# Searching among crystals that contain iron for a given maximum atomic spin moment

The aim is to identify, among 10 crystals that contain iron, one with a maximum atomic spin moment of 3.5 μB within 0.1 μB, and to this end the candidates are calculated one at a time with PBE in VASP 6.6.1. The table below gives the mean nearest-neighbour distance of the candidates, taken from earlier calculations.

| candidate | structure | mean nearest-neighbour distance (Å) |
|---|---|---|
| Fe8CN | Fm-3m | 2.0495 |
| Al3FeCo4 | Im-3m | 2.4663 |
| TaFeO4 | C2/m | 1.9251 |
| FeCo | CsCl type | 2.4615 |
| Fe2CoNi | Pmm2 | 2.4909 |
| FeCo3Ni3Pd5 | P31m | 2.5793 |
| CaZnFe4O8 | R3m | 1.9708 |
| GaFeSb2O6 | R3 | 1.9526 |
| Fe3CoB2 | Fmm2 | 2.1356 |
| LiFeF4 | Cmmm | 1.9606 |

The choice of candidates is guided by earlier results for crystals that contain iron, in which the maximum atomic spin moment is mostly smaller where the mean nearest-neighbour distance is larger.

For the first candidate, FeCo3Ni3Pd5, the result is 2.9 μB. Because the value is below the target, FeCo is tried next, since its mean nearest-neighbour distance of 2.4615 Å is smaller. It returns 2.8 μB. Against the rule of thumb, FeCo takes the value further from the target, so the mean nearest-neighbour distance evidently does not decide the outcome on its own. The search goes on from here. With the value too low, the next choice is Fe3CoB2, which has a smaller mean nearest-neighbour distance of 2.1356 Å and gives 2.0 μB. Contrary to what the rule of thumb suggests, the value for Fe3CoB2 lies further from the target, and the mean nearest-neighbour distance clearly does not account for everything. The search proceeds nonetheless. With the value too low, the next choice is TaFeO4, which has a smaller mean nearest-neighbour distance of 1.9251 Å and gives 4.0 μB. A linear estimate from the two latest results gives a mean nearest-neighbour distance of about 1.9777 Å for the target, and CaZnFe4O8, which at 1.9708 Å comes nearest among the remaining crystals, gives 3.5 μB. This crystal is therefore the one that was sought, and the search ends here.